**Screening crystals of two elements for a target volume per atom**

This section reports on a search among 13 crystals of two elements for one with a volume per atom of 20.67 Å³, with a tolerance of 1.00 Å³. Each candidate is calculated in turn with LDA in CP2K.

The table below gives the known mean atomic mass for every candidate.

| candidate | structure | mean atomic mass (u) |
|---|---|---|
| Ca2Sb | I4/mmm | 67.31 |
| Si2Ge | C2/m | 42.93 |
| ZrSe2 | P2_1/c | 83.06 |
| NiSi2 | fluorite | 38.29 |
| LaGe2 | P6/mmm | 94.72 |
| NiCu5 | C2/m | 62.74 |
| MgTe2 | P6_3/mmc | 93.17 |
| BiI3 | R-3 | 147.42 |
| SnSe2 | rutile | 92.22 |
| TiMo | Cmmm | 71.91 |
| Si3N4 | Fd-3m | 20.04 |
| B6O | R-3m | 11.55 |
| TiGe2 | Fddd | 64.38 |

Within crystals of two elements, earlier results suggest that the volume per atom is mostly larger where the mean atomic mass is higher. The candidates are chosen with this in mind. The first candidate is ZrSe2, whose volume per atom comes out as 22.21 Å³. Because the result is too high, a candidate with a lower mean atomic mass followed, namely Ca2Sb with 67.31 u. The calculated value is 29.65 Å³. For Ca2Sb, the rule of thumb did not hold: the result moved away from the target. Evidently more than the mean atomic mass is involved, and the search proceeds. As the value is too high, the search moved to a lower mean atomic mass, taking Si2Ge (42.93 u). The outcome was 20.24 Å³. As this agrees with the target of 20.67 Å³, the crystal in question is the one sought, found after three runs.